The question here is which biaxial strain in the (100) plane brings the in-plane stress of ScAl6GaN8 (C2/m) to -5.1 GPa within 0.7 GPa. It is answered with PET-OMat-S calculations in UPET 0.3.1. At settings other than -1.5, -0.75, +0.75 and +1.5 %, no runs could be done.

We start at -0.75 %, which gives -3.1 GPa. Up to this point the value was too high. It is known that more stretching needs more tensile stress, so the search moved to -1.5 % and obtained -6.5 GPa. The target of -5.1 GPa lies between the results for -1.5 % and -0.75 %, which are neighbours among the available settings. Neither result is within the tolerance, so the search found no matching setting. The nearest is -1.5 % at -6.5 GPa, and linear interpolation puts the target at about -1.19 %.